## Searching crystals of space group Cmcm for a target band gap

Using revPBE in SIESTA 5.4.2, we look through 10 crystals of space group Cmcm one by one for a band gap of 1.20 eV, within 0.08 eV. The table below lists the mean nearest-neighbour distance for each candidate, taken from earlier calculations.

| candidate | mean nearest-neighbour distance (Å) |
|---|---|
| Zn2InN | 2.3072 |
| Nb3N5 | 2.0022 |
| BaCaTi2O6 | 2.1325 |
| YRe2SiC | 2.2173 |
| InCd2N | 2.4996 |
| V3N5 | 1.8579 |
| VInO4 | 1.8058 |
| SrCaTi2O6 | 2.0934 |
| ZrCu | 2.6784 |
| Ta3N5 | 2.0101 |

In earlier work on crystals of space group Cmcm, the band gap has generally been smaller where the mean nearest-neighbour distance is larger, so we pick candidates with that in mind.

1. A first calculation, for InCd2N, yields a band gap of 0.00 eV.
2. The value falls short of the target, which points to a smaller mean nearest-neighbour distance. The next candidate is YRe2SiC, with 2.2173 Å, giving 0.00 eV.
3. Too low, then, so we look for a smaller mean nearest-neighbour distance and pick VInO4 (1.8058 Å). The result is 2.78 eV.
4. The linear estimate from the last two results is a mean nearest-neighbour distance of about 2.0397 Å. The closest remaining candidate is Ta3N5, at 2.0101 Å, which gives 1.25 eV.

This is the crystal in question, found after four runs.